Picking a crystal from crystals that contain aluminium by its band gap

In this example we had 17 crystals that contain aluminium and wanted to find one with a band gap of 1.04 eV, within 0.10 eV. We calculated the band gap with LDA in GPAW 26.7.0, one candidate at a time. We did not relax the structures in this step. They had already been relaxed with PBE. The mean atomic mass of each candidate was known beforehand and is listed below.

| candidate | structure | mean atomic mass (u) |
|---|---|---|
| AlInSe3 | R3c | 75.74 |
| AlSb | zinc blende | 74.37 |
| GaAlN2 | Pmn2_1 | 31.18 |
| AlH3S3 | P2_12_12_1 | 18.03 |
| AlGaIn2As4 | P3m1 | 78.25 |
| Sc2AlGa3N6 | Cm | 34.18 |
| AlInHgO4 | R3m | 58.06 |
| SrHfAl6O12 | C2 | 31.00 |
| AlGa2InO6 | Cm | 37.72 |
| AlGaIn2Sb4 | P3m1 | 101.67 |
| La2LuAlO6 | P3m1 | 57.58 |
| Al3Ga3Bi2Sb3As | Cm | 95.69 |
| AlGaO3 | C2/m | 28.94 |
| Al2SbAs | P-4m2 | 62.66 |
| Al2GaInSe6 | Cm | 71.23 |
| Al6Sb2As3P | Cm | 55.10 |
| Al2In2AsP3 | R3m | 56.43 |

Our choice was guided by earlier results for crystals that contain aluminium. In those, a higher mean atomic mass had mostly come with a smaller band gap.

1. The search started with Al3Ga3Bi2Sb3As. The calculation gave 0.00 eV.
2. The result was below the target. We therefore picked AlSb, with a lower mean atomic mass of 74.37 u, and got 1.08 eV.

Its result fell within the tolerance of the target, and we ended the search after two runs.